Calculations with MACE-MPA-0 in MACE, one candidate at a time, should find which of 14 crystals of space group Pm has a formation energy of -0.66 eV/atom within 0.10 eV/atom.

The following table collects the volume per atom of the candidates, as earlier calculations give it.

| candidate | volume per atom (Å³) |
|---|---|
| AlGa2InAs2P2 | 23.59 |
| Al3GaP2N2 | 15.21 |
| YAuH2O4 | 11.07 |
| HfTiNi2Si4 | 14.22 |
| MgCdO2 | 14.53 |
| Ni3PdGe4 | 14.42 |
| Ti3NiSi4 | 14.00 |
| ScGa3In4N8 | 14.23 |
| ScAl2GaO6 | 10.83 |
| ScAl2BN4 | 10.37 |
| Si5Sn3 | 25.51 |
| Zr4HfTi3Si8 | 16.51 |
| Hf2SiGeO8 | 10.71 |
| MgCdHg2Te3S | 33.74 |

Earlier results for crystals of space group Pm show that those with a larger volume per atom mostly have a higher formation energy, and this guides the choice of the next candidate. For HfTiNi2Si4, the first candidate, the calculated formation energy is -0.42 eV/atom. A smaller volume per atom should bring the value down, so we try YAuH2O4 (11.07 Å³) and find -1.53 eV/atom. A straight line through the last two results puts the target at a volume per atom of about 13.54 Å³. Among the crystals left, Ti3NiSi4 comes nearest with 14.00 Å³, and it gives -0.58 eV/atom. The crystal thus fulfils the condition, and the search ends after three runs.